Effect of biaxial strain in the (0001) plane on the density of AlGaO3 (R32), with a target value in view

I search for the biaxial strain in the (0001) plane that brings the density of AlGaO3 (R32) to 5.149 g/cm³ ± 0.005 g/cm³, calculating with PBEsol in SIESTA 5.4.2. Available settings: 0, +0.5, +1 and +1.5 %. Calculations at other settings are not possible.

Run one, at 0 %: 5.182 g/cm³. So far the result is too high. Because stretching a crystal usually lowers its density, the next run used +0.5 %. It gives 5.147 g/cm³. This result lies within the tolerance of the target, and I stop after two runs. Exactly 5.149 g/cm³ would lie at roughly +0.471 %, interpolating between runs.